**Biaxial strain in the (010) plane as a handle on the effective electron mass of CdSn5S6 (Pm)**

Using r2SCAN+rVV10 in the unnamed plane-wave code, we vary the biaxial strain in the (010) plane for CdSn5S6 (Pm) until its effective electron mass comes to 0.355 mₑ, within 0.005 mₑ. Only the settings -1.5, -0.75, 0, +0.75 and +1.5 % are available for runs.

At 0 %, the first result is 0.373 mₑ. This is too high, and one run does not tell us which way to go. A second run at +0.75 % gives 0.354 mₑ. That is within the tolerance, which ends the search after two runs. By interpolation, the setting for exactly 0.355 mₑ is about +0.711 %.